The target is a mean nearest-neighbour distance of 1.990 Å for Li2MnFeO4 (P2), with a tolerance of 0.001 Å. The setting varied is the biaxial strain in the (001) plane. Each run uses PET-OMat-S in UPET 0.3.1. Calculations are available only at -1.5, -1, -0.5 and 0 %.

The search starts at 0 %. The result is 2.011 Å. A result that is too high calls for a change of setting. The change is chosen because stretching a crystal usually moves its atoms apart. -1 % is taken next. It yields 1.997 Å. A straight line through the last two runs reaches the target at about -1.50 %. The nearest available setting is -1.5 %. It gives 1.990 Å. The result matches the target of 1.990 Å within the tolerance. No further run is needed.